## Identification of a crystal with a given effective electron mass among crystals that contain silicon

For 10 crystals that contain silicon, the effective electron mass is not yet known. The crystal that reaches 0.48 mₑ, within 0.03 mₑ, is located by calculating the candidates successively with PBEsol in GPAW 26.7.0. These calculations start from structures that had been relaxed with PBE.

For each of the candidates, the minimum direct gap is already known from previous calculations and is shown below.

```
candidate    structure  minimum direct gap (eV)
HfTiSi8C10          Cm                    0.942
Si2GeO6             C2                    4.701
YAlSi2O7            C2                    4.734
Si3GeO8           P2/m                    3.485
TiSiO4           P-3m1                    3.249
Hf2SiGeO8          I-4                    4.447
HfSi3GeSnN8         Pm                    1.967
SiPbC2           P-4m2                    1.104
SnSiO4          P6_3mc                    2.754
Mg4SiGeO8         P3m1                    3.750
```

Within crystals that contain silicon, earlier calculations show that a larger effective electron mass mostly accompanies a larger minimum direct gap. Candidates are chosen with this in mind.

For Hf2SiGeO8, the first candidate, the calculation yields 1.20 mₑ. The value lies above the target. The search therefore turns to SiPbC2, whose minimum direct gap of 1.104 eV is smaller, and obtains 0.33 mₑ. A straight line through the last two results places the target at a minimum direct gap of about 1.680 eV. Of the remaining candidates, HfSi3GeSnN8 comes nearest (1.967 eV), and it gives 0.37 mₑ. As the result falls short of the target, the next candidate should have a larger minimum direct gap. TiSiO4, with 3.249 eV, gives 1.24 mₑ. A smaller minimum direct gap is called for, as the last value was too high. For SnSiO4, with a minimum direct gap of 2.754 eV, the calculation gives 0.47 mₑ. With 0.47 mₑ, SnSiO4 reaches the target after five runs.